Finding the pressure that gives BAsO4 (I-4) a chosen minimum direct gap

At what pressure does the minimum direct gap of BAsO4 (I-4) come to 4.845 eV, within 0.004 eV? I answered this with PBEsol calculations in GPAW 26.7.0. Because the available runs cover just 0, 2.5, 5 and 10 GPa, the question can only be answered to the resolution of these settings.

I started at 0 GPa, which gives 4.866 eV. The first run used the setting at one end of the available range, and the value it gave was too high. This meant that only the settings on one side of it were left to try, so the next run used 5 GPa, which gave 4.825 eV. A straight line through the last two runs reaches the target at about 2.6 GPa. The nearest available setting is 2.5 GPa, which gives 4.847 eV. This lies close enough to the target of 4.845 eV, and the search was therefore stopped after three runs.